## Matching a target density within a set of crystals of two elements

Goal: a density of 6.1 g/cm³, within 0.2 g/cm³. Candidates: 11 crystals of two elements. Method: PBEsol+D3(BJ) in the unnamed code, one candidate per run.

The table below gives the mean atomic mass of all candidates. These values are known beforehand.

```json
[
  {"candidate": "SnTe", "structure": "rock salt", "mean atomic mass (u)": 123.2},
  {"candidate": "GaN", "structure": "rock salt", "mean atomic mass (u)": 41.9},
  {"candidate": "SnTe", "structure": "zinc blende", "mean atomic mass (u)": 123.2},
  {"candidate": "TaN", "structure": "P-62m", "mean atomic mass (u)": 97.5},
  {"candidate": "PbSe", "structure": "rock salt", "mean atomic mass (u)": 143.1},
  {"candidate": "NiSi", "structure": "P2_13", "mean atomic mass (u)": 43.4},
  {"candidate": "SiO2", "structure": "P3_221", "mean atomic mass (u)": 20.0},
  {"candidate": "GaSb", "structure": "I-4m2", "mean atomic mass (u)": 95.7},
  {"candidate": "In3Sb", "structure": "Cu3Au type", "mean atomic mass (u)": 116.6},
  {"candidate": "CoO", "structure": "zinc blende", "mean atomic mass (u)": 37.5},
  {"candidate": "CoO", "structure": "R-3m", "mean atomic mass (u)": 37.5}
]
```

Among crystals of two elements, earlier results link mean atomic mass and density: those with a higher mean atomic mass mostly have a higher density. This helps us pick. For SiO2, the first candidate, the density is 2.7 g/cm³. Since the result is too low, we choose a crystal with a higher mean atomic mass. This is TaN, at 97.5 u. Its result is 14.7 g/cm³. A straight line through the last two results reaches the target at a mean atomic mass near 42.0 u. The closest candidate still left is GaN (41.9 u), which gives 7.6 g/cm³. The result is above the target. Next: a crystal with a lower mean atomic mass, namely CoO (zinc blende) (37.5 u). Result: 6.1 g/cm³. This crystal meets the target of 6.1 g/cm³. The search ends after four runs.